At which strain along [001] under uniaxial stress does the transverse strain of TaW3C2N2 (Cm) reach 0.22 %, within 0.04 %? We answer this with calculations using PET-MAD-S 1.6 in UPET 0.3.1. One practical point before we go on: calculations can be done only at -1.6, -0.8, +0.8 and +1.6 %.

We start at +1.6 % and get −0.39 %. The current result is too low. We can use what we know, namely that a crystal that is stretched in one direction usually shrinks across it, to pick −0.8 % as the next setting. It gives 0.21 %. This result is within the tolerance, and we are done after two runs.